The question is which of 16 crystals that contain silicon has a mean nearest-neighbour distance within 0.0400 Å of 2.3142 Å. LDA calculations in VASP are done for one candidate at a time. For all candidates the mean atomic mass is known in advance. The values are:

```
candidate  structure  mean atomic mass (u)
ZnSiN2          Ima2                    30
Hf2Si         I4/mcm                   128
HfSi2N4        I-42d                    42
CoNiRuSi6       Imm2                    43
Si5SnC6           C2                    28
Si3Ge           P3m1                    39
HfSi3O8         Immm                    33
Ti3SiS8         R-3m                    36
TiNbSi4         Amm2                    42
Cu2SiO4        I-42m                    31
LaYSi2O7          C2                    36
SiGeO4          Cmmm                    27
HfSiGeO6          P2                    42
SnSiO3          Amm2                    39
GaNi6Si       P4/mmm                    56
Sr2Si           Pnma                    68
```

Among crystals that contain silicon, a higher mean atomic mass has mostly gone together with a larger mean nearest-neighbour distance in earlier results, and the choice was made accordingly.

The first calculation is for SiGeO4 and gives 1.7966 Å.

Too low a value calls for a higher mean atomic mass. The next candidate, GaNi6Si with 56 u, gives 2.4210 Å.

A straight line through the last two results puts the target at a mean atomic mass of about 51 u. Of the candidates left, CoNiRuSi6 comes nearest, with 43 u, and it gives 2.3077 Å.

The result matches the target of 2.3142 Å, so this is the crystal sought. The search took three runs.